In this exercise we ask at which pressure the density of MoS2 (P6_3/mmc) reaches 5.27 g/cm³, within 0.02 g/cm³. We answer the question with PBE+D3(BJ) calculations in VASP. You are limited to the settings 0, 1.5, 3 and 4.5 GPa, and no runs can be made at values in between.

At 0 GPa, where we start, the calculation gives 5.13 g/cm³. Since the value is too low and pressure raises the density, there is no need to test settings on the other side. The next run, at 1.5 GPa, produces 5.27 g/cm³. The result is within the accepted tolerance, so we can stop.